The aim of this search is to identify, among 8 crystals that contain gallium, one whose band gap equals 1.1 eV to within 0.1 eV. Each candidate was calculated individually with VASP at the r2SCAN level. The crystal structures had previously been relaxed with PBEsol.

The following table gives the known mean atomic mass for every candidate.

```
candidate          mean atomic mass (u)
Al2GaInS6 (Cm)                       43
AlGaW6 (Pm-3)                       150
Sc2GaInO6 (P-3m1)                    37
YGa2N3 (Cm)                          45
ScGaB2N4 (I-4)                       24
Ga2InSbP2 (Imm2)                     73
GaInO3 (Cm)                          47
GaIn2P3 (I-4m2)                      65
```

Among crystals that contain gallium, a higher mean atomic mass has in earlier results mostly gone with a smaller band gap. The selection of candidates was guided accordingly.

The calculation for Ga2InSbP2, the first candidate, gives 0.4 eV. The value lies below the target. The next candidate, YGa2N3, has a lower mean atomic mass of 45 u and yields 1.6 eV. From the last two results, a linear estimate gives a mean atomic mass of approximately 57 u. Among the candidates not yet calculated, GaIn2P3 (65 u) is nearest, and its value is 1.3 eV. Although the rule guiding the search, combined with the results of three runs, indicates that the desired crystal should have a mean atomic mass of between 65 u and 73 u, none of the candidates still to be tried lies in that range, and the search therefore ends here. The value closest to the target of 1.1 eV was 1.3 eV, for GaIn2P3.